### Which of the films that contain germanium meets a target work function

Here we search 10 films that contain germanium for a work function of 4.852 eV, to within 0.040 eV. Each candidate is calculated in turn with PBEsol, using the unnamed code.

Each candidate's mean nearest-neighbour distance is available from earlier work, summarised here:

| candidate | crystal structure | film | mean nearest-neighbour distance (Å) |
|---|---|---|---|
| Ge3Se5O(110) | – | 7 Å, O at the surface | 2.239 |
| TaSi3Ge2C2(11-20) | P3m1 | 5.1 Å | 1.999 |
| NiRuGe2(001) | P2_1 | 4.7 Å | 2.416 |
| HfPtGe2(010) | Pmn2_1 | 11.5 Å | 2.603 |
| TiCoGe(10-10) | P-62m | 15.8 Å | 2.428 |
| NiPdSiGe(001) | P2_1 | 5.6 Å | 2.350 |
| ZrPtGe2(100) | Pmn2_1 | 6.1 Å | 2.627 |
| Pt4SiGe2Sn(001) | – | 11 Å, Sn at the surface | 2.464 |
| CaNiGe(100) | P4/nmm | 10.3 Å | 2.508 |
| TiNiGe2(100) | Pmn2_1 | 3.9 Å | 2.433 |

For films that contain germanium, earlier data suggest the mean nearest-neighbour distance and the work function mostly move in opposite directions: a larger mean nearest-neighbour distance usually means a smaller work function. This steers the search. The search opens with HfPtGe2(010), and the result is 3.893 eV. Below target. Next is Ge3Se5O(110), chosen for its smaller mean nearest-neighbour distance (2.239 Å), and it gives 4.858 eV. This is the crystal we were looking for, found after two runs.